The lattice parameter c of BiSbTe2O2 (Cmmm) should come to 3.267 Å (tolerance 0.004 Å). The pressure is varied, and each setting is calculated with PBE in VASP. We can set up runs at 0, 1.5, 3, 4.5 and 6 GPa and at no other setting.

At 0 GPa the result is 3.321 Å.

Pressure usually shortens the lattice parameters. With the value too high, that points to 1.5 GPa as the next setting. Result: 3.301 Å.

Drawing a straight line through the two latest results points to roughly 4.1 GPa. At 4.5 GPa, the nearest setting, the value is 3.264 Å.

Target reached, and the search ends after three runs.